### Finding a crystal of chosen volume per atom among crystals of space group P4/mmm

This brief searches 11 crystals of space group P4/mmm for a volume per atom of 21.6 Å³ within 0.5 Å³. Candidates are calculated one by one with r2SCAN in VASP 6.6.1.

Known values of mean atomic mass for all candidates are as follows.

\begin{tabular}{lr}
\hline
candidate & mean atomic mass (u) \\
\hline
La2NiSnO6 & 55.12 \\
LuMg2TaO6 & 50.05 \\
Ba2LuCu3O6 & 61.36 \\
BaNb2PbO6 & 62.63 \\
Ba2Ca2Cu3HgO8 & 54.63 \\
La2AlFeO6 & 45.66 \\
KHf2BiS6 & 79.74 \\
Cs2CdPbBr6 & 106.49 \\
Ba2ScNbO6 & 50.85 \\
Ba2HfPbO6 & 75.63 \\
Ba2TaBiO6 & 76.06 \\
\hline
\end{tabular}

For crystals of space group P4/mmm, earlier data link a higher mean atomic mass to a larger volume per atom in most cases, and this steers the selection. Starting with BaNb2PbO6, the calculated volume per atom is 13.6 Å³. Below target. Next is KHf2BiS6, whose mean atomic mass is higher, at 79.74 u. It returns 24.2 Å³. A linear estimate from the last two results places the target near a mean atomic mass of 75.54 u. The closest remaining candidate is Ba2HfPbO6, at 75.63 u, which gives 15.1 Å³. The straight line through the two latest results meets the target at a mean atomic mass near 78.57 u. The next candidate, Ba2TaBiO6 (76.06 u), returns 15.9 Å³. Search closed without a match. On the results so far and the rule guiding the search, the wanted crystal should have a mean atomic mass between 76.06 u and 79.74 u, but none of the untried candidates falls within that range. The nearest result was that of KHf2BiS6, at 24.2 Å³.